Find which of 11 crystals that contain barium has a formation energy within 0.100 eV/atom of -3.283 eV/atom. Each candidate is calculated in turn, using PBEsol in GPAW 26.7.0. Earlier calculations give the volume per atom of each candidate, listed below.

| candidate | volume per atom (Å³) |
|---|---|
| Ba3CdF8 (Pm) | 16.47 |
| Ba2CuI2Cl4 (I4/mmm) | 32.99 |
| BaCaZrTiO6 (F-43m) | 13.05 |
| Ba2SbI (P3m1) | 50.36 |
| BaLaSi4 (P6/mmm) | 22.72 |
| Ba2LuTaO6 (P4/mmm) | 14.68 |
| BaAg2Se2 (P-3m1) | 25.53 |
| BaSrTi2O6 (Cm) | 12.30 |
| BaInAs (P3m1) | 31.76 |
| BaMnAu2 (P4/mmm) | 22.03 |
| Ba2SrTiMoO8 (R3m) | 16.13 |

In earlier results for crystals that contain barium, the volume per atom and formation energy mostly rise together, a larger volume per atom going with a higher formation energy. This shapes the choice.

Starting with BaMnAu2, the calculated formation energy is -0.138 eV/atom. Above target, so the next candidate has a smaller volume per atom. This is BaSrTi2O6, at 12.30 Å³, giving -3.210 eV/atom. That matches the target within the tolerance, and the search is complete after two runs.